### Setting the strain along [010] under uniaxial stress to reach a chosen density in WMo2S6 (Cm)

At which strain along [010] under uniaxial stress does the density of WMo2S6 (Cm) come to 6.00 g/cm³? We accept results within 0.01 g/cm³. The calculations use MACE-MPA-0+D3(BJ) in MACE. The runs are limited to -1.5, -0.75, 0, +0.75 and +1.5 %.

The first result, at 0 %, is 5.95 g/cm³.

It is known that stretching a crystal usually lowers its density. The current value is too low, so the next setting was -1.5 %. This run gave 6.01 g/cm³.

So the target of 6.00 g/cm³ is met within the tolerance. It took two runs.

An interpolation between the runs puts the exact value of 6.00 g/cm³ at about -1.250 %.